We search 15 crystals of three elements for a bulk modulus of 174 GPa within 10 GPa, computing one candidate at a time with r2SCAN in the unnamed plane-wave code.

The following table shows, for each candidate, the volume per atom that earlier calculations report.

```
candidate                 volume per atom (Å³)
Al5Cu3Pt2 (P4/mmm)                       13.61
In2AuSb3 (Imm2)                          33.06
Si4Ge3Sn (Pm-3m)                         18.88
Si4GeSn3 (P-43m)                         25.69
GaIn2N3 (P3m1)                           14.17
K4ICl3 (Pm-3m)                           35.20
TaVB4 (Pmma)                              8.51
BaSnO2 (P4mm)                            18.63
KMnF3 (cubic perovskite)                 14.57
HfMo3N4 (P-6m2)                          10.41
Al2CuRh (P3m1)                           13.97
CdCo2Si (P4/mmm)                         12.34
HfMoC (P3m1)                             14.08
AlCu5Hg2 (I4/mmm)                        14.13
Cu4BrCl3 (P-43m)                         20.03
```

Earlier results for crystals of three elements show that a larger volume per atom mostly goes with a lower bulk modulus. We use this to choose the next candidate.

The search begins with TaVB4. The calculation yields a bulk modulus of 303 GPa. Since the value exceeds the target, Si4Ge3Sn comes next, with a larger volume per atom of 18.88 Å³. It gives 84 GPa. A straight line through the last two results puts the target at a volume per atom of about 14.62 Å³. Of the candidates left, KMnF3 comes nearest with 14.57 Å³, and it gives 72 GPa. The result for KMnF3 moves away from the target, against the rule of thumb, so the volume per atom is not all that counts. The search continues. Since the value falls short of the target, CdCo2Si comes next, with a smaller volume per atom of 12.34 Å³. It gives 174 GPa. That matches the target of 174 GPa, and the search ends after four runs.